Aim: to find the strain along a shortest lattice vector under uniaxial stress at which the electron affinity of GeSnSe2S2 (single layer) reaches 5.487 eV, within 0.010 eV. Method: HSE06@PBE calculations in GPAW. Structural relaxation preceded these calculations and was done with r2SCAN. No setting other than -2, -1, 0, +1 and +2 % can be used in the runs.

At −2 % the first result is 5.266 eV. Since the result at the extreme setting was already too low, the search continues on the one remaining side with −1 %, which gives 5.345 eV. The last two runs, joined by a straight line, place the target at about +0.8 %. At +1 %, the nearest setting available, the result is 5.489 eV. The result agrees with the target of 5.487 eV to within the tolerance, so the search is complete after three runs.

The following table lists the runs in full, in the order in which they were done.

| strain (%) | electron affinity (eV) |
|---|---|
| −2 | 5.266 |
| −1 | 5.345 |
| 1 | 5.489 |